The question for Zn6WO8 (Fm-3m) is this: at which pressure does its volume per atom come to 10.554 Å³, within 0.030 Å³? Calculations with r2SCAN+rVV10 in the unnamed plane-wave code will tell us. We should keep in mind that runs are possible only at 0, 2, 4, 6 and 8 GPa.

Starting at 0 GPa, we obtain 10.709 Å³. We know that pressure lowers the volume per atom. With the current value too high, this points us toward 4 GPa, and the run there gives 10.413 Å³. Fitting a straight line to the last two points, we expect the target at about 2.1 GPa, so the next run is at 2 GPa, the nearest available setting. It yields 10.556 Å³. That falls within the tolerance, so no further runs are needed, and the search is complete after three runs.

For reference, the runs discussed above are gathered in the following table in the order in which they were made.

```
pressure (GPa),volume per atom (Å³)
0,10.709
4,10.413
2,10.556
```